Which of 9 crystals of space group R3m has an elastic constant C11 of 98 GPa, within 7 GPa? We answer this by calculating the elastic constant C11 of one candidate after another with MACE-MPA-0 in MACE.

Values of mean nearest-neighbour distance for all candidates, known from earlier calculations, are collected in the table below.

| candidate | mean nearest-neighbour distance (Å) |
|---|---|
| AgSbS2 | 2.5046 |
| CaMgSO | 2.4332 |
| CaHfO2 | 2.1165 |
| Co2NiRuSi8 | 2.3304 |
| LuYBiP | 2.8779 |
| Al3CoCu3 | 2.5265 |
| BaTiO3 | 2.0579 |
| AlGaHgO4 | 1.9839 |
| Li4InAu2Sn | 2.8177 |

Earlier results for crystals of space group R3m show that those with a larger mean nearest-neighbour distance mostly have a lower elastic constant C11. This guides the choice of candidates. The first candidate is CaHfO2, with a calculated elastic constant C11 of 150 GPa. To lower the result, we select Co2NiRuSi8, with a larger mean nearest-neighbour distance of 2.3304 Å. Its value is 230 GPa. The value for Co2NiRuSi8 lies further from the target than expected from the mean nearest-neighbour distance. This shows that the mean nearest-neighbour distance is not all that counts. The search proceeds. Since the result exceeds the target, the next candidate has a larger mean nearest-neighbour distance. This is LuYBiP (2.8779 Å), which gives 102 GPa. After three runs, the target is met by LuYBiP, with 102 GPa.